Goal: pick, from 13 films that contain fluorine, a crystal with an electron affinity of 1.243 eV within 0.200 eV. The electron affinity comes from PBEsol runs in GPAW 26.7.0, one candidate at a time.

Earlier calculations supply the mean nearest-neighbour distance for every candidate. The table collects these values.

| candidate | crystal structure | film | mean nearest-neighbour distance (Å) |
|---|---|---|---|
| Cs2SnF6(11-20) | P-3m1 | 12.6 Å | 2.199 |
| SrCdSbF(100) | P4/nmm | 8.9 Å | 2.593 |
| RbF(001) | rock salt | 16.8 Å | 2.779 |
| Si3F(111) | – | 9 Å, H-capped, F at the surface | 1.988 |
| Cd3Br4F2(100) | I4/mmm | 4.0 Å | 2.374 |
| NaAsF6(001) | – | 8 Å, F at the surface | 1.823 |
| KF(110) | rock salt | 7.5 Å | 2.538 |
| KAsF6(11-20) | R-3 | 11.1 Å | 1.897 |
| SnF2(001) | P4_12_12 | 6.2 Å | 2.129 |
| NaAsBrF5(001) | – | 8 Å, Br at the surface | 1.909 |
| MgCoF4(010) | Cmmm | 6.6 Å | 1.954 |
| Sr2Zn2SbAsF2(100) | – | 8 Å, Sb at the surface | 2.448 |
| LuF3(11-20) | P-3m1 | 7.7 Å | 2.135 |

Earlier results for films that contain fluorine show that a larger mean nearest-neighbour distance mostly goes with a smaller electron affinity. This guides the choice of the next candidate.

Starting with NaAsBrF5(001), we obtain 4.480 eV. To bring the value down, we pick a crystal with a larger mean nearest-neighbour distance, KF(110) at 2.538 Å. It gives 0.859 eV. The straight line through the two latest results hits the target near a mean nearest-neighbour distance of 2.471 Å. Sr2Zn2SbAsF2(100), at 2.448 Å, is the nearest remaining choice and returns 2.736 eV. After three runs, the search stops with no hit. The rule that guides it points to a mean nearest-neighbour distance from 2.448 Å to 2.538 Å, and the remaining candidates all lie outside that window. KF(110) comes closest, with 0.859 eV.